The task is to locate the biaxial strain in the (100) plane for which the density of CuW (P4/nmm) equals 14.910 g/cm³, with a tolerance of 0.020 g/cm³. All runs use PBEsol in VASP 6.6.1. Runs can be carried out at -1.6, -0.8, 0, +0.8 and +1.6 %, and at no other settings.

The first run, at -1.6 %, gives 14.996 g/cm³. Given that stretching a crystal usually lowers its density, and that the present value is too high, the setting -0.8 % follows. Its result is 14.910 g/cm³. The result is close enough to the target value of 14.910 g/cm³, so the search ends after two runs.